For CaMnSeS (Cm), the strain along [100] under uniaxial stress is varied until the uniaxial stress equals 0.49 GPa within 0.10 GPa. All runs use PET-OMat-S in UPET 0.3.1. Runs are restricted to the settings -1.6, -0.8, +0.8 and +1.6 %.

At −1.6 %, the first result is −1.19 GPa.

The value so far is too low. Since more stretching needs more tensile stress, −0.8 % was run next. It gave −0.57 GPa.

The last two runs, joined by a straight line, point to about +0.57 %. At +0.8 %, the nearest available, 0.55 GPa is obtained.

The target of 0.49 GPa is met within the tolerance. The search is complete after three runs.